The objective is a basal-plane product of resistivity and mean free path of 8.530 ×10⁻¹⁶ Ω m² for TiAl (P4/mmm), to within 0.020 ×10⁻¹⁶ Ω m², by adjusting the pressure. Each run is an r2SCAN calculation in the unnamed plane-wave code. Only the following settings can be evaluated: 0, 2, 4, 6 and 8 GPa.

The search begins at 6 GPa, which gives 8.217 ×10⁻¹⁶ Ω m². This is below the target. As a single run does not show in which direction to move, a second run is made at 4 GPa. It gives 8.306 ×10⁻¹⁶ Ω m². Drawing a straight line through the two most recent results gives an estimate of about -1.0 GPa. At 0 GPa, the nearest setting available, the value is 8.533 ×10⁻¹⁶ Ω m². This is within the tolerance of the target, and the search ends.